For WSe2 (P6_3/mmc), the question is which pressure gives a width of the top valence band of 1.60 eV, within 0.02 eV. Calculations with PBE+D3(BJ), run in the unnamed plane-wave code, are used to answer it. The runs were limited to -2, -1, 0, 0.3, 0.7, 1.5, 3, 5, 7.5 and 10 GPa, and any answer has to be chosen from among these settings.

We begin at 0 GPa, where the calculation gives 1.52 eV.

The value falls short of the target, but from one run the direction cannot be known. A second run at 0.3 GPa gives 1.54 eV.

From the last two runs, a linear estimate places the target at roughly 1.20 GPa. The next run is at 1.5 GPa, the closest available setting, and yields 1.56 eV.

A straight line through the last two runs reaches the target at about 3.90 GPa. The nearest available setting is 3 GPa, which gives 1.57 eV.

The last two results, joined by a straight line, reach the target at about 7.50 GPa. Taking the nearest available setting, 7.5 GPa, gives 1.66 eV.

Drawing a straight line through the last two points gives about 4.50 GPa for the target. The nearest setting we can use is 5 GPa. It gives 1.65 eV.

The search ends without a match. Settings 3 GPa and 5 GPa sit next to each other and their results enclose 1.60 eV, yet both fall outside the tolerance. The best available choice is 3 GPa, giving 1.57 eV, and a straight line between the two results would reach the target near 3.75 GPa.

All runs discussed so far are collected in the following table, in the order they were made.

| pressure (GPa) | top valence band width (eV) |
|---|---|
| 0 | 1.52 |
| 0.3 | 1.54 |
| 1.5 | 1.56 |
| 3 | 1.57 |
| 7.5 | 1.66 |
| 5 | 1.65 |